Biaxial strain in the (11-20) plane as a means of adjusting the density of HfMo5CN5 (P3m1)

We searched for the biaxial strain in the (11-20) plane at which the density of HfMo5CN5 (P3m1) equals 10.58 g/cm³ to within 0.02 g/cm³. All runs used PET-OMAD-S as implemented in UPET. Runs can be performed at -4.5, -3, -1.5 and 0 %, and at no other setting.

The starting point was -1.5 %, which gave 10.26 g/cm³. So far the result is too low. It is known that stretching a crystal usually lowers its density. The search therefore moves to -3 %. There the value is 10.42 g/cm³. A linear estimate from the last two runs places the target near -4.5 %. We used the nearest available setting, -4.5 %, and obtained 10.58 g/cm³. This lies within the tolerance of the target value. No further runs are needed.